# Selecting among crystals that contain aluminium by formation energy

Which of 12 crystals that contain aluminium has a formation energy of -0.3639 eV/atom, within 0.0900 eV/atom? Calculations in GPAW with r2SCAN answer this, one candidate after another.

The table below gives the mean nearest-neighbour distance for each candidate. These values come from earlier calculations.

\begin{tabular}{lrr}
\hline
candidate & structure & mean nearest-neighbour distance (Å) \\
\hline
BaAlSn & P-6m2 & 3.037 \\
AlGa2P3 & P3m1 & 2.371 \\
Al2GaAs3 & Imm2 & 2.459 \\
TiAl3Co3Mo & R-3m & 2.619 \\
AlInO3 & R-3 & 1.937 \\
ScAlAs2 & P3m1 & 2.505 \\
Al6SbAs4P & C222 & 2.449 \\
AlMo3 & Immm & 2.657 \\
AlGaSbAs & R3m & 2.518 \\
TiAl2PbO6 & P4/mmm & 1.971 \\
LaYAl2O6 & I-42m & 2.002 \\
SrAlGeH & P3m1 & 2.120 \\
\hline
\end{tabular}

Within crystals that contain aluminium, crystals with a larger mean nearest-neighbour distance mostly show a higher formation energy. This comes from earlier results. It guides which candidate we try.

1. First, ScAlAs2 is calculated. Its formation energy is -0.8150 eV/atom.
2. This result is too low. A crystal with a larger mean nearest-neighbour distance is tried next. That is AlMo3, with a mean nearest-neighbour distance of 2.657 Å. It gives -0.1140 eV/atom.
3. Drawing a straight line through the two latest results gives a mean nearest-neighbour distance of about 2.603 Å. The nearest candidate left is TiAl3Co3Mo, with a mean nearest-neighbour distance of 2.619 Å. Its result is -0.2130 eV/atom.
4. Since the result is too high, the next candidate has a smaller mean nearest-neighbour distance. It is AlGaSbAs, whose mean nearest-neighbour distance is 2.518 Å. The calculation gives -0.3842 eV/atom.

This is within the tolerance of the target. This crystal is the one we were looking for.